A screen of crystals of two elements by bulk modulus

To find a crystal with a bulk modulus of 71.9 GPa within 9.0 GPa among 11 crystals of two elements, candidates are calculated one after another with PBE in VASP 6.6.1.

For each candidate, the volume per atom is known from earlier calculations and appears in the following table.

\begin{tabular}{lrr}
\hline
candidate & structure & volume per atom (Å³) \\
\hline
Si3Ge & Fmm2 & 22.4 \\
NiH & rock salt & 6.4 \\
GaP & rock salt & 17.2 \\
OsSi & P2\_13 & 13.8 \\
TiAs & P6\_3/mmc & 17.5 \\
CoTc3 & Cu3Au type & 13.4 \\
Ru2P & antifluorite & 14.2 \\
MoN & WC type & 10.2 \\
CrTe & rock salt & 23.4 \\
TiAl2 & fluorite & 19.9 \\
PrN & rock salt & 16.3 \\
\hline
\end{tabular}

Among crystals of two elements, a larger volume per atom mostly goes with a lower bulk modulus, according to earlier results. The search uses this trend to pick the next candidate.

Calculation starts with CoTc3, whose bulk modulus comes out at 292.2 GPa. The next candidate, CrTe, has a larger volume per atom of 23.4 Å³, chosen because the last result was too high. Its result is 60.0 GPa. A straight line through the last two results puts the target at a volume per atom of about 22.9 Å³. Of the remaining candidates, Si3Ge comes nearest with 22.4 Å³ and gives 74.4 GPa. This is the crystal sought, and the search ends.